Which of 13 crystals that contain gallium has a volume per atom of 12.481 Å³, within 0.800 Å³? We calculate the volume per atom with TPSS in VASP, one candidate at a time. Each candidate comes with a known mean atomic mass, listed here.

| candidate | structure | mean atomic mass (u) |
|---|---|---|
| GaN | zinc blende | 41.87 |
| Al2Ga3InSb6 | P3m1 | 92.38 |
| Al2Ga3As5 | I-4m2 | 63.77 |
| LiGaCdPt | F-43m | 96.04 |
| Ba3GaO | Pm-3m | 99.54 |
| ScGaO3 | R32 | 32.54 |
| Ga3AlAs4 | P-43m | 66.98 |
| Ga3Ni5 | Cmmm | 62.83 |
| LiGaAuPt | F-43m | 117.18 |
| GaInSb2 | R3m | 107.02 |
| GaInO3 | C2/m | 46.51 |
| Ga5InN6 | Pm | 45.62 |
| GaInSb2 | P-4m2 | 107.02 |

The choice of candidates draws on earlier results for crystals that contain gallium: within this group, a larger volume per atom mostly accompanies a higher mean atomic mass. We begin with GaN, which gives 11.631 Å³. We are below the target and move to GaInO3, whose mean atomic mass of 46.51 u is higher. This gives 11.832 Å³. The crystal therefore satisfies the condition, and the search stops here.